**Thickness of a film with (11-20) faces required for a specified mean nearest-neighbour distance in WN (WC type)**

The task is to determine the thickness of a film with (11-20) faces that brings the mean nearest-neighbour distance of WN (WC type) to 2.1112 Å within 0.0030 Å. All runs use PET-OMAD-S in UPET 0.3.1. The set of permitted settings is 5.7, 8.5, 11.4 and 14.2 Å. Runs outside this set are not possible.

The first run, at 14.2 Å, gives 2.1406 Å.

First run at an extreme setting: value too high. Remaining settings are all on one side. Next run: 8.5 Å, result 2.1111 Å.

The target of 2.1112 Å is met within tolerance, and the search stops here.